Using LAK in VASP, we search for the biaxial strain in its plane at which the electron affinity of W3MoSe8 (single layer) equals 4.149 eV, give or take 0.020 eV. We take the structures as relaxed with r2SCAN, a separate method from the one behind the tabulated values. Since calculations could be done at 0, +1, +2 and +3 % only, the question must be answered among these values.

A first calculation at 0 % yields 3.683 eV.

The first run used a setting at the end of the available range, and its result was too low. Only settings on one side therefore remain, and the next to try is +2 %, which gives 3.988 eV.

A straight line through the last two runs reaches the target at about +3.1 %. The nearest available setting is +3 %, which gives 4.136 eV.

This is within the tolerance, so the search ends here.